This search targets a minimum direct gap of 1.7 eV (within 0.1 eV) among 11 crystals that contain silver. I calculate candidates one by one with LDA in SIESTA.

For each candidate, earlier calculations provide the formation energy, which I list below.

```
candidate          formation energy (eV/atom)
In2CuAgS4 (I-4)                        -0.591
LiAl2AgSe4 (I-4)                       -0.845
AgBiO2 (C2/m)                          -0.893
GaAgO2 (R-3m)                          -1.543
AlAgTe2 (I-42d)                        -0.238
GaAgTe2 (I-42d)                        -0.136
InAgSeS (Cc)                           -0.424
AgBiO2 (P2_1/m)                        -0.944
Cu5AgCl6 (P3m1)                        -0.526
Li2AgPSe4 (I-42m)                      -0.520
Cu3AgI4 (P-43m)                        -0.338
```

I guide the selection by a trend seen in earlier results for crystals that contain silver: a higher formation energy mostly comes with a smaller minimum direct gap. The first candidate is In2CuAgS4, for which I obtain 0.2 eV. With the result below the target, I move to GaAgO2, whose formation energy of -1.543 eV/atom is lower. The calculation gives 1.9 eV. Too high. A crystal with a higher formation energy comes next, namely AgBiO2 (P2_1/m) at -0.944 eV/atom, which gives 1.7 eV. I therefore take this crystal as the one I was looking for, since its result meets the target within the tolerance. In total I made three runs.